Using PBEsol in VASP, we look for the shear strain between [001] and [100] that gives Pd2SiGe (P2_1/m) a mean nearest-neighbour distance of 2.4497 Å, within 0.0007 Å. Only a discrete set of settings can be examined here, namely 0, +1.5, +3 and +4.5 %.

The search starts at +3 %, where the calculation gives 2.4616 Å.

The value is too high. Since one run alone does not show which way to go, we make a second at 0 %, which gives 2.4501 Å.

The target of 2.4497 Å is thus met within the tolerance, and the search ends.